At which share of Se replaced by S does the density of Sn2Pb3Te3Se2 (Imm2) come to 7.615 g/cm³, within 0.010 g/cm³? This is determined here with LDA calculations carried out in CP2K 2026.2. It should be kept in mind that the runs are restricted to the settings 0, 25, 50, 75 and 100 %.

The search begins at 75 %, where the result is 7.681 g/cm³. Because the result is too high and a single run cannot reveal the direction to take, a further calculation follows at 50 %. It gives 7.759 g/cm³. The last two runs define a straight line that crosses the target at about 96 %. Of the available settings, 100 % is closest, and it yields 7.617 g/cm³. This is close enough to the target to end the search, which took three runs in total.

All runs described in this section appear in the following table, listed in the sequence in which they were made.

\begin{tabular}{lr}
\hline
share replaced (\%) & density (g/cm³) \\
\hline
75 & 7.681 \\
50 & 7.759 \\
100 & 7.617 \\
\hline
\end{tabular}